## Reaching a set uniaxial stress in W3Mo2 (Fmmm) by changing the strain along [001] under uniaxial stress

Target: a uniaxial stress of 5.1 GPa for W3Mo2 (Fmmm), with a tolerance of 0.6 GPa. We vary the strain along [001] under uniaxial stress and calculate each case with LDA in SIESTA. Only -1.5, -0.75, +0.75 and +1.5 % are possible settings for a run here.

We start at −0.75 % and get −2.9 GPa. So far the result is too low. The physics helps here: more stretching needs more tensile stress. Following that, we run +1.5 % and obtain 5.4 GPa. That is within the tolerance, so the search stops here. Exactly 5.1 GPa lies, by interpolation, at about +1.419 %.